# Search among crystals that contain oxygen for a given density

Which of 13 crystals that contain oxygen has a density of 6.6 g/cm³, within 0.3 g/cm³? The density is calculated with PET-OMat-S in UPET, one candidate at a time.

Known mean atomic masses of the candidates:

```
candidate	structure	mean atomic mass (u)
HfTiPb2O6	P4mm	74
HfSnO4	Pnc2	60
GaInO3	Cm	47
ZnCu2O4	spinel	37
HfNbO4	Pmmn	56
Ge3SnO8	Immm	39
Cr3GeO8	Pmmm	30
IrO2	rutile	75
Ba2Cu3As2O2	I4/mmm	72
GaBiO3	R3c	65
SiO2	I4/mmm	20
Ti2SiO6	C2	24
Ba3HfTi2O9	Amm2	55
```

In earlier results for crystals that contain oxygen, the density is mostly higher where the mean atomic mass is higher. This was taken as a guide for the search among crystals that contain oxygen.

Starting with HfTiPb2O6, a density of 8.8 g/cm³ is obtained.

To bring the value down, HfNbO4 is calculated (mean atomic mass 56 u, lower): 8.3 g/cm³.

The value exceeds the target. A lower mean atomic mass is chosen, that of GaInO3 (47 u), giving 6.1 g/cm³.

A straight line through the last two results puts the target at a mean atomic mass of about 49 u. Of those left, Ba3HfTi2O9 comes nearest (55 u) and gives 6.5 g/cm³.

The crystal sought is therefore this one. No further candidates were examined.